This section records a search among 14 crystals of four elements for one with a minimum direct gap of 2.145 eV, within 0.060 eV. Each candidate was calculated in turn with HSE06 in VASP. The structures used here were relaxed beforehand with PBE+D3(BJ). The known mean atomic mass of the candidates is as follows.

```
candidate,mean atomic mass (u)
InBiTeSe2 (R3m),121.9
Al4Te2SeS (P3m1),59.3
Cu2BiSbTe4 (P2_1/m),121.0
BiSbTeSe2 (P2/m),123.3
In4Te2SeS (P3m1),103.2
HfZnAl2O6 (P-3m1),39.4
WMoSe2S2 (Pm),83.6
Ga4Te2SeS (P3m1),80.6
Al4TeSe2S (P3m1),53.2
Ga2In2Se3S (P3m1),79.8
Bi4TeSe4O (Cm),129.5
ZrHfSe2S2 (Cm),82.0
Mo4Te2Se3S3 (Pm),81.0
WMoSe2S2 (P-3m1),83.6
```

I relied on a trend seen in earlier results for crystals of four elements: where the mean atomic mass is higher, the minimum direct gap mostly falls.

A first run for HfZnAl2O6 gives 2.753 eV.

Too high, so I looked for a higher mean atomic mass and took Al4TeSe2S (53.2 u). The result is 2.146 eV.

So this is the crystal that the search was meant to find, reached after two runs.